**The band gap of crystals that contain strontium and a search for a set value**

We search 11 crystals that contain strontium for a band gap of 4.919 eV, allowing 0.200 eV. One candidate at a time is calculated with HSE06 in the unnamed code. The formation energy of every candidate is already known from earlier calculations. The table lists these values.

| candidate | structure | formation energy (eV/atom) |
|---|---|---|
| SrWS4 | I4_1/a | −1.0270 |
| Sr4Ca2Li3Pt3 | P1 | −0.5245 |
| SrMg2As2 | P-3m1 | −1.1039 |
| SrCd2O3 | Cmmm | −1.4058 |
| Sr3CaO4 | Pm-3m | −2.7861 |
| Sr2Ti2O5 | P4/mmm | −2.9923 |
| SrAgGe3 | I4mm | −0.2542 |
| Sr2TiPtO6 | I4/m | −2.4227 |
| Sr3NiO4 | Pm-3m | −2.1869 |
| BaSrZr2O6 | Imm2 | −3.4069 |
| SrPdAs | P6_3/mmc | −1.1016 |

Guide for the search: in earlier results for crystals that contain strontium, a higher formation energy mostly came with a smaller band gap.

Starting with SrWS4, the band gap comes out as 2.009 eV. Below the target: the next choice is Sr3CaO4, with a lower formation energy of −2.7861 eV/atom, giving 4.862 eV. This crystal is the one sought, and the search ends.